Among 13 crystals of three elements, the task is to find one with a formation energy of -3.16 eV/atom, within 0.10 eV/atom. The formation energy is calculated with SevenNet-l3i5 in SevenNet, one candidate at a time.

Below is a table of the candidates and their known mean atomic mass.

| candidate | mean atomic mass (u) |
|---|---|
| SrTiO3 (cubic perovskite) | 37 |
| ZrTiN (P4/nmm) | 51 |
| GaCuO2 (R-3m) | 41 |
| Cu2PtRh (R3m) | 106 |
| Co3Sn2S2 (R-3m) | 68 |
| ZrTiSi4 (F222) | 42 |
| Hf2N2O (I4/mmm) | 80 |
| ZrSnO3 (R3m) | 52 |
| PtRuO4 (Cmmm) | 60 |
| NaAgSe (P4/mmm) | 70 |
| CdAg2Ge (Heusler) | 100 |
| CrMo3N4 (P-3m1) | 49 |
| TaCo2Rh (P4/mmm) | 100 |

For crystals of three elements, earlier results indicate that the formation energy is mostly higher where the mean atomic mass is higher. The choice of candidates follows this trend.

First, CdAg2Ge is calculated, giving 0.09 eV/atom.

The result is above the target. We therefore move to a crystal with a lower mean atomic mass, namely SrTiO3 (37 u), which gives -3.14 eV/atom.

This is the crystal the search was looking for.